For Co4Si3Ge (R3), the shear strain between [11-20] and [0001] is varied until the mean nearest-neighbour distance reaches 2.330 Å within 0.001 Å. Each run is a PBE calculation in GPAW. The data set covers 0, +1.12, +2.25 and +3.38 % and no intermediate settings.

A first calculation at 0 % yields 2.338 Å.

Starting from an end of the range produced a value that was too high, so all remaining candidates lie on one side. Next in line is +2.25 %, with a result of 2.330 Å.

That result is close enough to 2.330 Å, and the search stops after two runs.